Take 8 crystals that contain phosphorus. We're looking for a minimum direct gap of 1.1 eV, to within 0.1 eV. We compute one candidate at a time, with PBEsol in CP2K. We didn't relax the structures in this step. They'd been relaxed with PBE before. For each candidate we already know the mean atomic mass. Here it is:

| candidate | mean atomic mass (u) |
|---|---|
| AlInAsP (Pmm2) | 62 |
| Al2AsP (C2) | 40 |
| Al3In3As2P4 (Cm) | 58 |
| Al3Ga2As3P2 (Imm2) | 51 |
| KSn4P3O12 (R3c) | 40 |
| AlPO4 (P3_121) | 20 |
| AlGa4P5 (Cm) | 46 |
| B4SbP3 (P-43m) | 32 |

Earlier results for crystals that contain phosphorus show a pattern. Those with a higher mean atomic mass mostly have a smaller minimum direct gap. We use that to pick the next candidate.

Start with AlInAsP. It comes out at 0.8 eV. Too low. So next we want a lower mean atomic mass. That's Al3In3As2P4, at 58 u. It gives 1.1 eV. Good. This is the crystal we wanted.